At which share of Ge replaced by C does the lattice parameter a of Ge5Sn3 (P-43m) reach 5.239 Å, within 0.070 Å? Calculations with revTPSS in VASP are used to find out. Calculations are available only at 0, 20, 60, 80 and 100 %.

A first calculation at 100 % yields 4.707 Å. A value too low at the extreme setting leaves settings on one side only. Of these, 80 % comes next. Its result is 4.949 Å. By a linear estimate from the two most recent runs, the target lies at about 56 %. At 60 %, the nearest available setting, the result is 5.224 Å. With the target at 5.239 Å, the result falls within the tolerance. The search therefore stops.